## Finding the strain along [110] under uniaxial stress that gives SnPb4Te2S3 (I4mm) the wanted uniaxial stress

So, for SnPb4Te2S3 (I4mm), we're looking for the strain along [110] under uniaxial stress where the uniaxial stress comes out at -3.126 GPa, within 0.300 GPa. Each run is an LDA calculation in VASP 6.6.1. Here the choice is fixed in advance: a run is possible at -2, -1, +1 and +2 % and at no other setting.

Our first run is at +1 %, and it returns 1.272 GPa. We are too high at this point. The physics helps here: more stretching needs more tensile stress. So we move to -1 %, and that gives -1.395 GPa.

A straight line through the last two runs hits the target at about -2.3 %. The nearest available setting is -2 %, and there we get -2.918 GPa. Close enough to -3.126 GPa, and the search ends after three runs.